Selecting one of the films with (001) faces by ionisation energy

The aim is to find which of 16 films with (001) faces has an ionisation energy of 4.360 eV, to within 0.100 eV. The ionisation energy is calculated for one candidate at a time with PBEsol in VASP 6.6.1.

Earlier calculations give the following values of band gap for the candidates.

```
candidate     crystal structure    film  band gap (eV)
KI(001)               rock salt   7.0 Å            4.1
CaS(001)              rock salt   5.6 Å            2.6
ZrTiO4(001)              I4_1/a   7.8 Å            3.1
NbInO4(001)                P2/c   5.1 Å            2.6
Li2CO3(001)                C2/c  11.2 Å            5.1
BeInN(001)                 Cmce   5.0 Å            0.9
CaSe(001)             rock salt   8.8 Å            2.1
RuTe2(001)                 Pa-3   6.4 Å            0.3
Ba2ZnO3(001)               C2/c   6.2 Å            2.2
ScNbO4(001)                P2/c   7.6 Å            2.8
Cs3HF2(001)                Immm  19.2 Å            2.2
La2O3(001)                P-3m1   6.0 Å            3.9
Ta3N5(001)                 Cmcm   5.1 Å            0.7
Bi2O3(001)              P-42_1c   5.5 Å            2.4
Ca2VN3(001)                C2/c   5.7 Å            1.6
MgF2(001)                rutile  10.7 Å            6.1
```

Earlier results for films with (001) faces show that those with a larger band gap mostly have a higher ionisation energy, and this guides the choice of candidates.

CaSe(001) is taken first, and its ionisation energy is 4.766 eV. Since the result is above the target, Ca2VN3(001) is chosen next for its smaller band gap of 1.6 eV. Its result is 4.325 eV. This crystal is therefore the one being looked for.